Which of 10 crystals that contain aluminium has a minimum optical phonon frequency of 185.07 cm⁻¹, within 3.00 cm⁻¹? To answer this, we calculate the minimum optical phonon frequency with MACE-MPA-0 in MACE, one candidate at a time. The table below lists the bulk modulus of each candidate, taken from earlier calculations.

```json
[
  {"candidate": "AlIn5As6", "structure": "Cm", "bulk modulus (GPa)": 55.2},
  {"candidate": "MgAlGa3CdO8", "structure": "R3m", "bulk modulus (GPa)": 159.2},
  {"candidate": "SrZrAl2O6", "structure": "P-3m1", "bulk modulus (GPa)": 149.0},
  {"candidate": "Al3Co", "structure": "P-3m1", "bulk modulus (GPa)": 99.3},
  {"candidate": "YScAl2O6", "structure": "P-3m1", "bulk modulus (GPa)": 173.6},
  {"candidate": "Al6Co2NiCuAg2", "structure": "Pmm2", "bulk modulus (GPa)": 131.3},
  {"candidate": "NbAl8CuRh2", "structure": "Cmmm", "bulk modulus (GPa)": 113.5},
  {"candidate": "Al3SbAsP", "structure": "Imm2", "bulk modulus (GPa)": 73.6},
  {"candidate": "Al2Ga3InN6", "structure": "P3m1", "bulk modulus (GPa)": 162.4},
  {"candidate": "AlGaO3", "structure": "R3c", "bulk modulus (GPa)": 219.4}
]
```

The choice is guided by earlier results for crystals that contain aluminium. In these, a higher bulk modulus mostly comes with a higher minimum optical phonon frequency.

We begin with SrZrAl2O6. Its minimum optical phonon frequency comes out as 95.36 cm⁻¹.

As the value falls short of the target, a crystal with a higher bulk modulus is chosen next. This is YScAl2O6, at 173.6 GPa, and the result is 120.71 cm⁻¹.

That is too low, so the next candidate should have a higher bulk modulus: AlGaO3, at 219.4 GPa. It gives 185.30 cm⁻¹.

This matches the target within the tolerance, so this crystal is the one we were looking for.